The aim is to find the pressure at which MgZn2O3 (P3m1) has a change in volume per atom of -2.504 %, within 0.300 %. Each run is a rigid-ion Morse calculation in LAMMPS 22 Jul 2025. Runs can only be done at 4, 8, 12 and 16 GPa.

Starting at 8 GPa, the calculation gives -4.860 %.

That is too low. One run does not show which way to go, so a second run is made at 16 GPa. It gives -8.561 %.

A straight line through the last two points crosses the target at about 2.9 GPa. Of the available settings, 4 GPa is nearest. It gives -2.619 %.

At 4 GPa the -2.504 % target is reached, with -2.619 %. That took three runs.